To find the biaxial strain in the (100) plane at which Si2GeSnO8 (Cmm2) attains a strain normal to the plane of 0.612 %, within 0.060 %, we performed a series of PBEsol calculations with VASP. Since runs are possible only at -1.6, -0.8, +0.8 and +1.6 %, the answer is restricted to these values.

The first calculation, at -0.8 %, gives 0.319 %.

It is known that a crystal that is stretched in a plane usually gets thinner across it. As the current result was too low, this pointed to -1.6 % as the next setting, and the run there gave 0.642 %.

This value lies within the tolerance, so the search was complete after two runs.